Goal: find the biaxial strain in the (100) plane that brings the minimum direct gap of Mg5Zn2O7 (C2/m) to 2.86 eV within 0.01 eV, using PBEsol calculations in SIESTA. The geometries come from an earlier relaxation with PBE. I can run the calculation at -1.5, 0, +1.5 and +3 % and at no other setting.

My first setting was 0 %, which gives 2.78 eV. The value is below the target. With only one point I cannot tell which way to move, so I ran a second calculation at +1.5 %, which gives 2.69 eV. A linear estimate from the last two points puts the target near −1.3 %. I ran the closest setting, −1.5 %, and got 2.87 eV. This value is acceptable, and I stopped the search.

Below is a summary of each run mentioned so far, kept in the order they were made.

| strain (%) | minimum direct gap (eV) |
|---|---|
| 0 | 2.78 |
| 1.5 | 2.69 |
| −1.5 | 2.87 |